Let's find, for InCuAg2 (P3m1), the pressure at which the lattice parameter a is 2.8878 Å, allowing 0.0060 Å either way. The calculations are done with WC in SIESTA. The runs available to us cover 0, 4, 8, 12 and 16 GPa, and nothing in between.

At 0 GPa, the first calculation comes out at 2.9566 Å.

So far the result is too high. We know that pressure usually shortens the lattice parameters. That points us to 8 GPa, which comes out at 2.8890 Å. So we are within the tolerance of the target and can stop here.